# Setting the pressure for a given lattice parameter c of BiFeO3 (R3c)

It is to be determined at which pressure a lattice parameter c of 13.311 Å ± 0.030 Å is obtained for BiFeO3 (R3c). PBE calculations are run in VASP for this. Only the settings 0, 2.5, 5, 7.5 and 10 GPa can be used for the runs.

The search is started at 7.5 GPa, where 13.476 Å results. Because pressure usually shortens the lattice parameters, a value that is too high indicates on which side the next setting should lie. The setting 10 GPa was taken and yielded 13.332 Å. This result is accepted, as it falls within the tolerance of the target. The search required two runs.